**The biaxial strain in the (001) plane at which Zr2Ti3N5 (I4/mmm) reaches the target strain normal to the plane**

For Zr2Ti3N5 (I4/mmm), the strain normal to the plane is to be brought to -0.395 %, within 0.070 %, by varying the biaxial strain in the (001) plane. Calculations with RPBE in VASP 6.6.1 supply the values. No setting other than -1.5, -0.75, +0.75 and +1.5 % is available for a run.

Starting at -1.5 %, the calculation returns 0.726 %.

The current result is too high, and a crystal that is stretched in a plane usually gets thinner across it. This points to +0.75 % as the next setting. The run there gives -0.382 %. The target was -0.395 %. This result is within the tolerance, so no further run is needed.